## Finding the pressure at which Li2TaNbO6 (R3) reaches a target minimum direct gap

For Li2TaNbO6 (R3), we look for the pressure that gives a minimum direct gap of 3.551 eV within 0.009 eV. Each run is a calculation with LDA in the unnamed code. Before the present calculations, all structures were relaxed with PBEsol. Only the settings 0, 2, 4, 6 and 8 GPa can be used in the calculations.

A first calculation is made at 0 GPa. The result is 3.510 eV. An extreme setting was tried first. Its result falls short of the target, which leaves settings on one side only. Next: 2 GPa, with 3.555 eV. With this value the target of 3.551 eV is met within the tolerance, and the search is finished.